Searching crystals that contain lithium for a wanted mean nearest-neighbour distance

Among 13 crystals that contain lithium, we looked for one with a mean nearest-neighbour distance of 2.8503 Å, within 0.0500 Å. The mean nearest-neighbour distance was calculated with PBE+D3(BJ) in CP2K, candidate by candidate. The table below lists the known mean atomic mass of each candidate.

```
candidate	structure	mean atomic mass (u)
LiAlH4	I4_1/a	6
NaLi3Cl4	Pm-3m	23
LiInO2	R-3m	38
Li2O	Pn-3m	10
LiInSe2	I-42d	70
KLi3I4	Pm-3m	71
Li2In3Ag3	Cm	85
LiBiCl4	C2/m	60
LiAgSe	half-Heusler	65
LiPb	Amm2	107
Li2ZnGeO4	C2/m	27
Li2HIO	Pnma	32
LiInAg2	Heusler	84
```

The choice followed earlier results for crystals that contain lithium. In these, the mean nearest-neighbour distance was mostly larger where the mean atomic mass was higher.

We started with LiInSe2. It gave 2.5275 Å.

Too low. The next candidate needed a higher mean atomic mass. Li2In3Ag3 had 85 u and gave 2.8376 Å.

That was within the tolerance, so this crystal was the one sought. No more crystals were tried.